**Matching a wanted Debye temperature with one of the crystals of space group Cm**

We look for a Debye temperature of 132 K, within 10 K, among 15 crystals of space group Cm, calculating one candidate at a time with MACE-MPA-0 in MACE 0.3.16. We start from the volume per atom values of the candidates, which come from earlier calculations:

\begin{tabular}{lr}
\hline
candidate & volume per atom (Å³) \\
\hline
Na4SiGeO6 & 13.9 \\
Al4Ni3 & 13.1 \\
Al4AsP3 & 21.3 \\
Ti5GeSnC5 & 11.8 \\
AlGa2In3Sb6 & 32.8 \\
ZrTa3Nb2N3 & 14.0 \\
Ir8Si7Ge & 14.6 \\
Al3Ga4As7 & 23.5 \\
In6Sb5As & 35.0 \\
Si7Ge8Sn & 22.5 \\
Ge2Sn2TeSe3 & 27.3 \\
MnHgS2 & 24.7 \\
Al2InBAs4 & 22.6 \\
BaSrSb2O6 & 15.4 \\
Bi2Sb2Te4SeS & 33.5 \\
\hline
\end{tabular}

Among crystals of space group Cm, a larger volume per atom mostly goes with a lower Debye temperature, according to earlier results. This helps us choose. First comes Na4SiGeO6: 451 K. The result is above the target, so we move to a larger volume per atom. The crystal Bi2Sb2Te4SeS, at 33.5 Å³, gives 129 K. That is close enough to the target of 132 K, so this crystal is the answer.